Among 9 tantalum-doped crystals, which one has a change in volume per atom of -1.16 %, to within 0.07 %? Each candidate is calculated in turn with SevenNet-l3i5+D3(BJ), using SevenNet 0.13.0. Earlier calculations have already provided the distance to the site's neighbours for all the candidates, which are listed here.

| candidate | crystal structure | defect | mean distance to neighbours (Å) |
|---|---|---|---|
| Ti2SiGeO8 | Immm | Ta-doped, cell of 36 atoms | 1.9784 |
| Mg3Nb6O11 | P-3m1 | Ta-doped, cell of 40 atoms | 2.1127 |
| ZrHf3Se5S3 | P3m1 | Ta-doped, cell of 36 atoms | 2.5527 |
| MoSnS4 | P-6m2 | Ta-doped, cell of 24 atoms | 2.4655 |
| Hf2Se3S | P3m1 | Ta-doped, cell of 24 atoms | 2.5595 |
| ZrHfO4 | P-4m2 | Ta-doped, cell of 24 atoms | 1.9296 |
| SrTiO3 | I4/mcm | Ta-doped, cell of 40 atoms | 2.6402 |
| GeSnSe3S | P3m1 | Ta-doped, −1.6% biaxial strain in the (0001) plane, cell of 24 atoms | 2.5362 |
| MoS2 | R3m | Ta-doped, cell of 36 atoms | 2.4398 |

In earlier results for tantalum-doped crystals, crystals with a larger distance to the site's neighbours have usually had a smaller change in volume per atom. The search makes use of this trend.

1. The search begins with Ta-doped Hf2Se3S, for which the result is -1.98 %.
2. The value lies below the target, and the next choice is therefore Ta-doped MoS2, with a smaller distance to the site's neighbours of 2.4398 Å. Its result is 0.41 %.
3. A straight line through the last two results puts the target at a distance to the site's neighbours of about 2.5184 Å. Of the remaining candidates, Ta-doped GeSnSe3S comes nearest (2.5362 Å), and it gives -1.14 %.

This crystal meets the requirement, so no further candidates need to be checked.